# The band gap of MnSiO4 (Cmmm) as a function of biaxial strain in the (001) plane

For MnSiO4 (Cmmm) I wanted the biaxial strain in the (001) plane at which the band gap reaches 0.499 eV, within 0.005 eV. I searched for it with PBE calculations in Quantum ESPRESSO. The settings are limited to -0.5, 0, +0.5 and +1 %, so any run has to use one of them.

My first run was at 0 %. It gave 0.532 eV. The value is too high, and one run alone does not show the direction. A second run at -0.5 % gave 0.564 eV.

A straight line through the last two runs reaches the target at about +0.52 %. The nearest setting available is +0.5 %, and it gave 0.500 eV. Since this lies within the tolerance, no further runs were needed. The search took three runs in total.

The table below lists every run described above, in the order in which I made them.

```
strain (%)	band gap (eV)
0	0.532
-0.5	0.564
0.5	0.500
```